**Adjustment of pressure to obtain a prescribed mean nearest-neighbour distance for Ca3BiN (Pm-3m)**

For Ca3BiN (Pm-3m), the pressure is varied until the mean nearest-neighbour distance comes within 0.001 Å of 2.615 Å, with each setting calculated in UPET at the PET-OMAD-S level. No setting other than 0, 0.5, 1 and 2 GPa can be used in a run.

At 2 GPa, a value of 2.595 Å is obtained in the first run. The next setting is 0.5 GPa, since the value so far is too low and pressure usually brings the atoms closer together. The run with 0.5 GPa returns 2.615 Å. With this result inside the tolerance, the search is complete after two runs.